The volume per atom of Si5Ge3C4 (Pm) depends on the biaxial strain in the (100) plane. We look for the setting that gives 14.13 Å³, within 0.03 Å³. Each run uses PBE in GPAW 26.7.0. We restrict the search to the settings we can compute, which are -2.4, -1.2, 0, +1.2 and +2.4 %.

At 0 % the calculation gives 13.79 Å³. Here stretching a crystal usually gives it more volume. Our result is too low, so +2.4 % is the sensible next step. It yields 14.14 Å³.

This is close enough. We end the search here. We interpolate between the runs. Exactly 14.13 Å³ comes at about +2.33 %.